**Identifying a crystal with a given minimum direct gap among crystals that contain oxygen**

Using PBE in the unnamed code, we calculate the minimum direct gap of 14 crystals that contain oxygen one by one until a value of 3.83 eV, within 0.10 eV, is found.

Earlier calculations provide the formation energy for every candidate. These values are collected below.

| candidate | structure | formation energy (eV/atom) |
|---|---|---|
| AlBiO3 | cubic perovskite | −1.98 |
| LaTi2AgO6 | P4/mmm | −2.71 |
| GeSnO4 | P2_1/c | −1.57 |
| YScO3 | R-3c | −3.44 |
| HfTiZn2O6 | C2/m | −2.45 |
| HfGe3O8 | Immm | −1.98 |
| Y2Si2O7 | P2_1/m | −3.22 |
| HfTi3O8 | P-4m2 | −3.00 |
| Ga2O3 | Cmcm | −1.54 |
| TaAlGe2O6 | P4/mmm | −1.94 |
| Sc2O3 | R-3c | −3.51 |
| MgZnSn2O6 | R3 | −1.77 |
| HfTi3O8 | Pm | −3.11 |
| WO3 | P6/mmm | −2.13 |

The choice of the next candidate follows a tendency seen in earlier results for crystals that contain oxygen, where a higher formation energy mostly goes with a smaller minimum direct gap. The search begins with HfTi3O8 (Pm). Its minimum direct gap is 3.09 eV. Because this is too low, the search moves to Sc2O3, a crystal with a lower formation energy of −3.51 eV/atom. Its result is 4.26 eV. A linear estimate from the last two results places the target near a formation energy of −3.36 eV/atom. The closest remaining candidate is YScO3 (−3.44 eV/atom), which yields 3.81 eV. This crystal matches the target of 3.83 eV within the tolerance and is the one that was looked for.